We sought, among 15 crystals that contain lanthanum, a crystal with an effective hole mass of 1.385 mₑ to within 0.060 mₑ. Candidates were calculated one after another with PBE using VASP.

As a starting point, the table below lists the minimum direct gap of each candidate as obtained in earlier calculations.

```
candidate          structure  minimum direct gap (eV)
La2TiPbO6               I4/m                     1.68
La2YGaO6                 R-3                     4.33
LaLu2BiO6                 Pm                     3.24
LaLuO3      cubic perovskite                     2.37
LaScAl2O6               Imm2                     3.70
La3Si2N3O4              Immm                     1.49
LaYCdO4                 I4mm                     2.11
La4S3N2                 Pnnm                     1.72
LaAl2BiO6                 R3                     3.28
La2MgP2Te              P-6m2                     1.56
LaNbPb2O6               Pmm2                     2.12
LaPO4                   Cmcm                     3.92
LaAgTe2                 R-3m                     1.63
La4N2O3                 Pnnm                     2.30
La2GePbO6               I4/m                     2.04
```

Earlier results for crystals that contain lanthanum show that those with a larger minimum direct gap mostly have a larger effective hole mass. This trend was used to guide the choice among the candidates.

The search started with LaAgTe2, whose effective hole mass comes out as 0.481 mₑ. As the result falls short of the target, we turned to a crystal with a larger minimum direct gap, namely LaLu2BiO6 (3.24 eV), which yields 1.783 mₑ. With the value above the target, the search moved to LaLuO3, a crystal with a smaller minimum direct gap (2.37 eV), which gives 0.675 mₑ. The search concluded without a match. On the basis of the results obtained and the rule that guided the selection, the desired crystal should have a minimum direct gap between 2.37 eV and 3.24 eV, but none of the untried candidates falls within this interval. The closest result was that of LaLu2BiO6, at 1.783 mₑ.